# Selection from phosphorus-doped crystals for a given substitution energy

Goal: among 12 phosphorus-doped crystals, one with a substitution energy of 1.562 eV, within 0.070 eV. Candidates run one by one with PBE+D3(BJ) in GPAW 26.7.0.

Each candidate already has a calculated distance to the site's neighbours, listed below.

```
candidate   crystal structure                                                             defect  mean distance to neighbours (Å)
WMoTe2S2                 P3m1                                          P-doped, cell of 36 atoms                             2.45
VMoS4                   P-6m2                                          P-doped, cell of 24 atoms                             2.42
ZrHf3Se3S5                 Pm                                          P-doped, cell of 24 atoms                             2.54
BiSI                     Pnma                                          P-doped, cell of 24 atoms                             2.71
WMoSe3S                  P3m1  P-doped, −2% biaxial strain in the (0001) plane, cell of 24 atoms                             2.42
Mo2SeS3                  P3m1                                          P-doped, cell of 24 atoms                             2.41
Ta3NbS8                  Pmm2                                          P-doped, cell of 24 atoms                             2.47
PtSnSe3S                 P3m1                                          P-doped, cell of 24 atoms                             2.39
NbWSe4                  P-3m1                                          P-doped, cell of 36 atoms                             2.44
WSe2                 P6_3/mmc                                          P-doped, cell of 24 atoms                             2.41
In4TeSe2S                P3m1                                          P-doped, cell of 32 atoms                             2.54
ZrHf2Se6                P-3m1                                          P-doped, cell of 36 atoms                             2.55
```

In earlier results for phosphorus-doped crystals, the substitution energy is mostly higher when the distance to the site's neighbours is larger. This is used to pick candidates.

Run 1 is P-doped ZrHf3Se3S5, with substitution energy at 2.473 eV. To bring the result down, P-doped VMoS4 was tried, having a smaller distance to the site's neighbours of 2.42 Å. It gives 1.771 eV. This is too high, so a crystal with a smaller distance to the site's neighbours is taken next: P-doped Mo2SeS3, whose distance to the site's neighbours is 2.41 Å. It gives 1.628 eV. This crystal lies within tolerance of the target, and the search is complete.